# Screening crystals of two elements for longitudinal speed of sound

Among 11 crystals of two elements, the one sought has a longitudinal speed of sound of 3.341 km/s, allowing 0.100 km/s. Its longitudinal speed of sound is obtained candidate by candidate with PBEsol in VASP 6.6.1.

Below, the mean nearest-neighbour distance of each candidate is given as found in earlier calculations.

| candidate | structure | mean nearest-neighbour distance (Å) |
|---|---|---|
| CaZn5 | P6/mmm | 2.6572 |
| Zr3Pd5 | P4/mmm | 2.7743 |
| AlRe3 | Fm-3m | 2.6487 |
| Si7Ge | P3m1 | 2.3582 |
| PdRu3 | Cu3Au type | 2.6781 |
| LuIn3 | Cu3Au type | 3.2006 |
| SnO2 | Pa-3 | 2.0898 |
| ScPt3 | Cu3Au type | 2.7953 |
| Ru2P | antifluorite | 2.3771 |
| NbSi | Cmcm | 2.4944 |
| CdF2 | fluorite | 2.3366 |

In earlier results for crystals of two elements, crystals whose mean nearest-neighbour distance is larger mostly had a lower longitudinal speed of sound. The search follows this rule within the family.

For AlRe3, the first candidate, the calculation gives 5.198 km/s.

Too high a value calls for a larger mean nearest-neighbour distance. The candidate LuIn3, with 3.2006 Å, is calculated next and gives 3.305 km/s.

The search ends here, since this crystal meets the target of 3.341 km/s.